We look for a crystal among 8 crystals of space group P6_3/mmc that contain oxygen with a minimum direct gap of 3.6 eV. A deviation of up to 0.1 eV is accepted. Each candidate is calculated separately with GPAW 26.7.0 at the rSCAN level. We did not relax the structures again here. They had already been relaxed with r2SCAN.

Each candidate comes with a known mean atomic mass, shown here.

```
candidate  mean atomic mass (u)
GaCuO2                     41.3
LiGaO2                     27.2
LiO                        11.5
NaGaO2                     31.2
ScAlCd4O7                  48.7
Mg4ScAlO7                  21.6
ScZn4AlO7                  34.3
GaAuO2                     74.7
```

We pick candidates using earlier results for crystals of space group P6_3/mmc that contain oxygen. In that group, a higher mean atomic mass mostly means a smaller minimum direct gap.

The first candidate is GaAuO2. Its minimum direct gap comes out as 2.1 eV. Too low. We move to a lower mean atomic mass and try ScAlCd4O7 (48.7 u). The result is 0.9 eV. The rule of thumb fails for ScAlCd4O7. Its result moved away from the target, so the mean atomic mass is not the whole story. Since the value is too low, we look for a lower mean atomic mass. Mg4ScAlO7 has 21.6 u. It gives 4.3 eV. A straight line through the last two results puts the target at a mean atomic mass of about 27.2 u. Of the remaining candidates, LiGaO2 comes nearest (27.2 u). It gives 3.6 eV. This crystal meets the target of 3.6 eV within the tolerance. We stop here, after four runs.